Task: find the pressure at which the lattice parameter c of Al4In2Sb5N (P3m1) reaches 20.76 Å, within 0.01 Å. Calculations with PBEsol in VASP 6.6.1 answer this. The available settings are 0, 1.5, 3, 4.5 and 6 GPa, and nothing in between can be run.

A first calculation at 0 GPa returns 21.00 Å. Because pressure usually shortens the lattice parameters, a value that is too high calls for a move toward 3 GPa. There the result is 20.82 Å. By a linear estimate, the target lies near 4.0 GPa. The next run uses the nearest setting, 4.5 GPa, and returns 20.76 Å. That is within the tolerance of the target, so the search ends.